### Search over pressure for a specified volume per atom of LiGeBO4 (I-4)

We require the pressure that brings the volume per atom of LiGeBO4 (I-4) to 9.857 Å³ (tolerance 0.030 Å³). Runs were made with CP2K 2026.2 at the rev-vdW-DF2 level. Only the settings 0, 1.5, 3 and 6 GPa are available for calculation.

The initial run was made at 0 GPa and gave 10.190 Å³.

The result stands too high, and pressure lowers the volume per atom. On that basis 1.5 GPa is chosen next and gives 10.020 Å³.

The last two runs, joined by a straight line, point to about 2.9 GPa. The run at 3 GPa, the nearest available, gives 9.871 Å³.

That is close enough to the target, and the search stops at this point.